Reaching a target lattice parameter c in CaGe2O5 (P-1) by varying the share of O replaced by Se

The question: at which share of O replaced by Se does the lattice parameter c of CaGe2O5 (P-1) reach 6.9849 Å, within 0.0040 Å? Calculations with MACE-MPA-0+D3(BJ) in MACE answer it. Runs are available only at 0, 3.33, 5 and 10 %.

The first run, at 10 %, gives 7.0136 Å. The search starts at the edge of the range of settings. That first value is already too high. So every remaining candidate lies on one side. Next comes 3.33 %. The result is 6.9684 Å. A straight line through the last two runs reaches the target at about 5.8 %. The nearest available setting is 5 %. It gives 6.9842 Å. This falls within the tolerance. No further runs are needed.